Picking a crystal with a given longitudinal speed of sound from crystals that contain cobalt

Goal: among 12 crystals that contain cobalt, find one whose longitudinal speed of sound is 6.8 km/s, allowing 0.1 km/s either way. We run PBEsol in GPAW 26.7.0 for one candidate at a time. The mean atomic mass is already known for every candidate, as listed below.

| candidate | structure | mean atomic mass (u) |
|---|---|---|
| TaCo3 | Cu3Au type | 89.44 |
| CoCu3 | Cu3Au type | 62.39 |
| NbCo2Rh | P4/mmm | 78.42 |
| Co4N | Pm-3m | 49.95 |
| CoGe | CsCl type | 65.78 |
| CoNiPt2 | I4/mmm | 126.95 |
| NbCoSi | half-Heusler | 59.97 |
| Co3Ir | Cu3Au type | 92.25 |
| CoIr | P4/mmm | 125.58 |
| AlCo3C | Pm-3m | 43.16 |
| TaCoSn | half-Heusler | 119.53 |
| KCoF3 | cubic perovskite | 31.01 |

To choose among the candidates, we lean on earlier results for crystals that contain cobalt. In those, a higher mean atomic mass mostly came with a lower longitudinal speed of sound. We start with Co3Ir, which gives 5.5 km/s. The result is below the target, so we move to a lower mean atomic mass and try Co4N, at 49.95 u. It gives 7.1 km/s. Drawing a straight line through the last two points, the target should be near a mean atomic mass of 57.88 u. We take NbCoSi (59.97 u), the nearest one left, and get 7.3 km/s. NbCoSi does not follow the rule of thumb: its result moved away from the target. So the mean atomic mass is not everything, and we continue. To bring the value down, we choose a crystal with a higher mean atomic mass, namely NbCo2Rh (78.42 u). The result is 6.7 km/s. The result falls inside the tolerance, so this crystal is the one we were after.